The search looks among 11 crystals that contain indium for one with a Debye temperature of 717.5 K, within 9.0 K. Each candidate is calculated in turn with PET-MAD-S 1.6 in UPET.

For each candidate, the volume per atom was calculated earlier. These values appear below.

```
candidate,structure,volume per atom (Å³)
In3As2P,Imm2,27.5
YSc4InN6,P2/m,12.1
In5AuS8,F-43m,22.8
Al3In3PN5,P3m1,14.3
Ga2In2SbAs2P,Pm,26.2
Sr4Al3InSn4,P3m1,29.6
GaInN2,P3m1,13.4
VInC2,R3m,13.9
Al5In3P8,P3m1,22.4
In2CuAsS2,I-4m2,23.5
In2AsP,P-4m2,27.0
```

Earlier results for crystals that contain indium suggest a rule. A larger volume per atom mostly comes with a lower Debye temperature. Candidates were chosen with this in mind. The search starts with GaInN2. The result is 469.0 K. The result is too low. The next crystal, YSc4InN6, has a smaller volume per atom of 12.1 Å³. It yields 717.5 K. The search ends with YSc4InN6. Its value of 717.5 K meets the target.